GaInN2 (P3m1): setting the maximum zone-centre vibration frequency by share of Ga replaced by Al

The task is to find the share of Ga replaced by Al at which the maximum zone-centre vibration frequency of GaInN2 (P3m1) reaches 661.65 cm⁻¹, within 3.00 cm⁻¹. We answer this with r2SCAN calculations in the unnamed code. Calculations are limited to this set: 0, 33.3, 66.7 and 100 %.

The first setting is 33.3 %, which gives 708.73 cm⁻¹.

Since the value is too high and one run gives no direction, we try 0 % next, which gives 662.85 cm⁻¹.

With 662.85 cm⁻¹ at 0 %, we are within tolerance, so the search ends here after two runs.